Out of 9 crystals of space group C2, we want the one with a volume per atom of 25.6 Å³, within 0.6 Å³. Candidates are calculated in turn with PBEsol, using VASP.

We already have the mean atomic mass of each candidate, shown below.

<table>
<tr><th>candidate</th><th>mean atomic mass (u)</th></tr>
<tr><td>Y2ScIn3N6</td><td>54</td></tr>
<tr><td>SiC2O6</td><td>16</td></tr>
<tr><td>Sc2GeTe2Se2</td><td>82</td></tr>
<tr><td>ZnAu2SiSe2S2</td><td>89</td></tr>
<tr><td>Lu3Y3Ta2O14</td><td>63</td></tr>
<tr><td>ZrNbSi2Ge2</td><td>64</td></tr>
<tr><td>TiMoN</td><td>53</td></tr>
<tr><td>Zn3Cd4HgTe8</td><td>117</td></tr>
<tr><td>Cs2BiSbO4</td><td>83</td></tr>
</table>

Among crystals of space group C2, a higher mean atomic mass has mostly gone with a larger volume per atom in earlier results. That guides which candidate we try. The first calculation, for SiC2O6, gives a volume per atom of 8.6 Å³. Below the target, so a higher mean atomic mass is next: Sc2GeTe2Se2 with 82 u. Result: 25.6 Å³. So this crystal is the one we were looking for.